## Finding a crystal with a chosen density of states near the Fermi level among crystals that contain antimony

Using PBE in CP2K, we work through 9 crystals that contain antimony, one at a time, in search of a density of states near the Fermi level of 0.35 states/eV per atom within 0.02 states/eV per atom. The crystal structures come from an earlier relaxation with PBE+D3(BJ). We start from the known mean atomic mass of the candidates, listed below.

| candidate | structure | mean atomic mass (u) |
|---|---|---|
| VBi2SbI2 | P-6m2 | 141 |
| NbSbSe4 | P-6m2 | 88 |
| NbSbS4 | P2/m | 57 |
| SbAs2PI2 | P-6m2 | 93 |
| VSbCl8 | Cmmm | 46 |
| TaBi2SbI2 | P-6m2 | 162 |
| VSbP2Cl2 | P-6m2 | 51 |
| NbSbTe4 | P-6m2 | 121 |
| VSbAs2I2 | P-6m2 | 96 |

Earlier results for crystals that contain antimony show that those with a higher mean atomic mass mostly have a higher density of states near the Fermi level. This guides the choice of candidates.

For the first candidate, NbSbTe4, the calculation yields 0.74 states/eV per atom.

To bring the result down, we take a crystal with a lower mean atomic mass, namely VSbCl8 at 46 u. Its result is 0.35 states/eV per atom.

The value lies within the tolerance, so this is the crystal in question and no further candidates need checking.